Matching a target elastic constant C12 among crystals that contain platinum

This search looked for a crystal among 15 crystals that contain platinum whose elastic constant C12 came to 174 GPa within 6 GPa, calculating each candidate in turn with PET-OMAD-S in UPET. Before the search, the volume per atom of each candidate was known from earlier calculations. The values were these.

\begin{tabular}{lr}
\hline
candidate & volume per atom (Å³) \\
\hline
Al2PtRh (P4/mmm) & 13.70 \\
PdPtSnBi (P-6m2) & 21.10 \\
PtRu3 (Cu3Au type) & 13.70 \\
LiGa2Pt (Heusler) & 14.08 \\
PdPt (P4/mmm) & 14.71 \\
Zn3Al2Pt3 (R3m) & 15.74 \\
YPt2Sn (Heusler) & 19.02 \\
LiPtRhBi (F-43m) & 16.09 \\
Tl2Pt4P3I3 (P3m1) & 22.80 \\
PtPbTeSe (P4/mmm) & 23.88 \\
Mg3Pt2 (P6\_3/mmc) & 19.63 \\
BaZnGaPt (R3m) & 23.84 \\
PtRu2 (CdI2 type) & 13.91 \\
HfPtRuSi2 (I-4m2) & 15.23 \\
PtGe2 (fluorite) & 17.97 \\
\hline
\end{tabular}

For crystals that contain platinum, earlier results showed that the elastic constant C12 was mostly lower where the volume per atom was larger. The search made use of this.

First, PtRu3 was calculated, giving 194 GPa. The value lay above the target. HfPtRuSi2, with a larger volume per atom of 15.23 Å³, was calculated next and gave 175 GPa. The result matched the target of 174 GPa within the tolerance, so this crystal was the one sought.